**The strain along [0001] under uniaxial stress that gives CuAuSn2 (P-3m1) a chosen Fermi velocity**

The target is a Fermi velocity of 11.44 ×10⁵ m/s for CuAuSn2 (P-3m1), within 0.02 ×10⁵ m/s. The setting to vary is strain along [0001] under uniaxial stress. Each run uses LDA (VWN) in FLEUR. The geometries were not relaxed in this step. They had been relaxed with PBEsol before. The settings at which a calculation may be performed are restricted to -3, -1.5, 0, +1.5 and +3 %.

The first result is 11.26 ×10⁵ m/s. It comes from the run at 0 %. The value is below the target. The direction is not yet known. A second run at -3 % gives 11.44 ×10⁵ m/s. The target is 11.44 ×10⁵ m/s, and this is within the tolerance. We stop here.